Using VASP with PBE, we search for the strain along [11-20] under uniaxial stress at which RbAlSiO4 (P6_3) has a density of 3.153 g/cm³, to within 0.006 g/cm³. Runs can be done at -3, -1.5, 0, +1.5 and +3 %, but not at any setting in between or beyond.

Our starting point is 0 %, which gives 3.094 g/cm³. The value we have is too low, and we know that stretching a crystal usually lowers its density. That points us to −3 %. This run gives 3.155 g/cm³.

That is close enough to the target of 3.153 g/cm³, so the search ends after two runs. If we interpolate between the runs, the value of exactly 3.153 g/cm³ falls at about −2.90 %.